## Adjusting the biaxial strain in the (001) plane until InAu2PdSn4 (P2/m) has the required volume per atom

I looked for the biaxial strain in the (001) plane at which the volume per atom of InAu2PdSn4 (P2/m) hits 23.975 Å³ (tolerance 0.020 Å³), using r2SCAN in VASP. Runs are only available at -0.75, 0, +0.75 and +1.5 %.

A first run at 0 % gives 23.725 Å³. Since stretching a crystal usually gives it more volume and the value so far is too low, +0.75 % is the next setting to try. It gives 23.854 Å³. Drawing a straight line through the last two results gives about +1.45 %. At +1.5 %, the closest setting, the result is 23.977 Å³. Close enough to 23.975 Å³, so that ends the search after three runs.